The candidates are 12 crystals of three elements, and the target is a Young's modulus of 471 GPa, within 8 GPa. Calculations with PET-OMAD-S in UPET 0.3.1 treat them one at a time. Earlier calculations provide the mean nearest-neighbour distance of all candidates, as summarized below.

| candidate | structure | mean nearest-neighbour distance (Å) |
|---|---|---|
| Co2RuSi3 | P4/mmm | 2.4166 |
| ZrZnSb2 | R3m | 2.6822 |
| In2HgSe4 | I-4 | 2.6139 |
| Ga6AsP5 | Cm | 2.3592 |
| Zn4Te3Se | R3m | 2.5565 |
| CaPd2Ge2 | I4/mmm | 2.6408 |
| MgAuSn | half-Heusler | 2.7764 |
| BaAgAs | P6_3/mmc | 2.9097 |
| Nb3V3As2 | R32 | 2.5131 |
| ZrMo5N6 | C2/m | 2.1476 |
| AlCoCu2 | P4/mmm | 2.4712 |
| Sc3NiPt2 | P-3m1 | 2.7432 |

For crystals of three elements, earlier results link a larger mean nearest-neighbour distance with a lower Young's modulus in most cases, which indicates where to look next. The search opens with Zn4Te3Se, at 62 GPa. This is too low, so a crystal with a smaller mean nearest-neighbour distance is next: ZrMo5N6, with 2.1476 Å. It gives 466 GPa. With this result the crystal sought is found, and no further candidates are examined.